# Determination of the biaxial strain in the (001) plane at which Sr2SiCN4 (C2/m) attains a target minimum direct gap

The biaxial strain in the (001) plane at which the minimum direct gap of Sr2SiCN4 (C2/m) reaches 2.560 eV, within 0.010 eV, was sought by calculations at the HSE06@PBE level with GPAW. The geometries used were obtained from a preceding relaxation with PBEsol. For this search, computations are limited to the settings -2.4, -1.6, -0.8 and 0 %.

The starting point was 0 %, for which 2.859 eV was found.

A value above the target was obtained in the first run, which used a setting at one end of the range. The search is therefore continued on the one remaining side, with −1.6 %. The result is 2.661 eV.

A linear estimate from the two most recent runs gives about −2.42 %. Since −2.4 % is the nearest available setting, it was used. The result was 2.564 eV.

This lies within the tolerance, and the search is ended.

The runs are summarized below in chronological order.

```
strain (%)  minimum direct gap (eV)
0                             2.859
−1.6                          2.661
−2.4                          2.564
```